## Search among crystals of space group P3m1 for a target density

Which of 11 crystals of space group P3m1 has a density of 6.3 g/cm³, within 0.2 g/cm³? Candidates are run in turn with r2SCAN in GPAW 26.7.0.

The mean atomic mass is already known for all candidates and is listed as follows.

| candidate | mean atomic mass (u) |
|---|---|
| Ti3SiGe4 | 57.78 |
| HgPb5Te3S3 | 142.96 |
| In3AsPN | 77.39 |
| TaVC | 81.30 |
| Si7C | 26.08 |
| GaB2P3 | 30.71 |
| Cd4Hg2Se5S | 106.48 |
| In6Sb2P3N | 86.61 |
| TaCrN2 | 65.24 |
| Be2Hg2SeS3 | 74.29 |
| Zn5HgTe3S3 | 83.87 |

Guiding rule, from earlier results for crystals of space group P3m1: the mean atomic mass and the density mostly rise together, so a higher mean atomic mass points to a higher density. The search begins with In3AsPN, for which the result is 5.6 g/cm³. Since the result is below target, In6Sb2P3N is chosen for its higher mean atomic mass of 86.61 u. It gives 5.4 g/cm³. The result for In6Sb2P3N moved away from the target, against the rule of thumb. Mean atomic mass is therefore not the only factor. The search continues. Since the result is below target, Cd4Hg2Se5S is chosen for its higher mean atomic mass of 106.48 u. It gives 6.2 g/cm³. The value agrees with 6.3 g/cm³ within tolerance, which identifies this crystal as the one being searched for.